### Screening crystals that contain antimony by elastic constant C12

Using r2SCAN in the unnamed code, I calculate the elastic constant C12 of 8 crystals that contain antimony one at a time until one gives 88.9 GPa within 4.0 GPa. The formation energy of each candidate is known from earlier calculations and is listed below.

```
candidate    structure  formation energy (eV/atom)
GaIn6Sb7            R3                      −0.239
CdSbO3              R3                      −1.344
Ga2In5Sb7          R3m                      −0.217
AlInSbAs          P3m1                      −0.347
InSb       zinc blende                      −0.246
LiYRhSb          F-43m                      −0.930
PtSb         NiAs type                      −0.427
Cd2BiSbO6           R3                      −1.393
```

My choice was guided by earlier results for crystals that contain antimony. In these, a higher formation energy mostly comes with a lower elastic constant C12.

My first calculation is for PtSb and gives 119.6 GPa. The result is too high. I move to a higher formation energy and try Ga2In5Sb7 (−0.217 eV/atom), which gives 29.7 GPa. A straight line through the last two results puts the target at a formation energy of about −0.355 eV/atom. Of the remaining candidates, AlInSbAs comes nearest (−0.347 eV/atom), and it gives 39.1 GPa. I am ending the search without a match. From the results so far and the rule that guided the search, the crystal I want should have a formation energy between −0.427 eV/atom and −0.347 eV/atom, but none of the untried candidates falls in that range. The closest result was that of PtSb, at 119.6 GPa.